Aim: find the strain along [0001] under uniaxial stress at which CrIn2O6 (P-31m) has a band gap of 0.442 eV, within 0.010 eV. The runs use LDA in Quantum ESPRESSO. The crystal structures had been relaxed beforehand with PBEsol. Worth bearing in mind that runs are limited to -3, -1.5, 0, +1.5 and +3 %.

The first run, at 0 %, gives 0.495 eV. Too high so far. A second run at −3 % is needed to see which way to move. Result: 0.389 eV. Drawing a straight line through the last two points puts the target near −1.5 %. We run the nearest available setting, −1.5 %, and get 0.442 eV. That is within the tolerance of the target, so the search stops here after three runs.

Summary of the runs, in chronological order:

```
strain (%)  band gap (eV)
0                   0.495
−3                  0.389
−1.5                0.442
```